Among 11 crystals of space group P1 that contain oxygen, which one has a band gap of 4.555 eV, within 0.200 eV? Calculations with r2SCAN in VASP check one candidate at a time. The geometries used here were relaxed with another method, PBE. The table below gives the known mean atomic mass of each candidate.

```
candidate       mean atomic mass (u)
Bi6Sb2AsPCl2O8                  90.1
Si2GeSnO8                       31.3
ZrTiSi2O8                       26.9
Ca4Zr4S7O5                      41.5
NbVZnCdO7                       39.4
WO3                             58.0
Hf2NbWO8                        63.5
LuScSiGeO7                      39.3
TaNbAl2N4O2                     41.6
MgW2P2O10                       40.9
CdSiGeSnO7                      40.3
```

The rule for crystals of space group P1 that contain oxygen is simple. A higher mean atomic mass mostly comes with a smaller band gap. So mean atomic mass guides the search.

Start with NbVZnCdO7. The result is 3.175 eV. The value is too low. A lower mean atomic mass should help, so we try ZrTiSi2O8 (26.9 u). It gives 4.567 eV. This crystal fits. The search stops here.